We want to find the biaxial strain in the (0001) plane at which Li2TaNbS6 (R3) has an in-plane stress of 1.747 GPa, to within 0.200 GPa. The calculations use PBE in GPAW 26.7.0. Keep in mind that the runs are limited to -2, -1, +1 and +2 %.

A first run at +1 % comes out at 0.933 GPa. So far the result is too low. We know that more stretching needs more tensile stress. That points us to +2 %, and this run gives 1.825 GPa.

That is within the tolerance, so the search ends here after two runs. An interpolation between the runs puts the exact 1.747 GPa at about +1.91 %.